Using MACE-MPA-0 in MACE, I searched for the biaxial strain in the (0001) plane that gives CoCu (P3m1) an in-plane stress of -6.3 GPa, within 0.6 GPa. Runs were possible only at -1.5, -0.75, +0.75 and +1.5 %, so the answer is limited to these settings.

The first run, at +0.75 %, gives 2.6 GPa. The value so far is too high. Since more stretching needs more tensile stress, I moved to -1.5 %, which gave -6.2 GPa. This falls within the tolerance, so I ended the search.